Finding the biaxial strain in the (001) plane that gives IrRu (P4/mmm) the wanted maximum zone-centre phonon frequency without LO shift

Using PBEsol in VASP, we search for the biaxial strain in the (001) plane that gives IrRu (P4/mmm) a maximum zone-centre phonon frequency without LO shift of 167.5 cm⁻¹, within 0.6 cm⁻¹. Only the settings 0, +0.75, +1.5 and +2.25 % were available for the calculations.

At 0 %, the first calculation gives 179.6 cm⁻¹. Our first run used the outermost setting there is, and the value it gave is too high. That leaves just one side to explore, so we move on to +1.5 %, which yields 172.5 cm⁻¹. A straight line through the last two runs reaches the target at about +2.56 %. The nearest available setting is +2.25 %, which gives 167.8 cm⁻¹. Since the result now agrees with the target within the tolerance, no further runs are needed.